We are looking for a crystal with a formation energy of -0.32 eV/atom, give or take 0.03 eV/atom, among 11 crystals that contain boron. Each candidate is calculated in turn with rMS-RPBEl, using VASP. The mean atomic mass is available for all the candidates, as follows.

```
candidate,mean atomic mass (u)
Ga2BP3 (Imm2),40.53
Al2BP3 (Imm2),26.28
ScBN2 (P3m1),20.95
Ga3InBBi5 (R3m),137.97
Ga3InBSb5 (R3m),94.36
LiAgB2S4 (I-4),33.08
In2BP3 (Imm2),55.56
AgBS2 (I-42d),45.70
InBN2 (P3m1),38.41
AlBN2 (P3m1),16.45
GaBN2 (P3m1),27.14
```

For crystals that contain boron, earlier data show a higher formation energy mostly accompanying a higher mean atomic mass. That trend informs which candidate comes next. The calculation for Al2BP3, the first candidate, gives -0.43 eV/atom. The value falls short, so we pick InBN2, with a higher mean atomic mass of 38.41 u. Result: 0.34 eV/atom. On a straight line through the last two results, the target would lie at a mean atomic mass of roughly 28.01 u. Among the remaining candidates GaBN2 comes closest, with 27.14 u. It gives -0.31 eV/atom. That matches the target of -0.32 eV/atom. Search closed after three runs.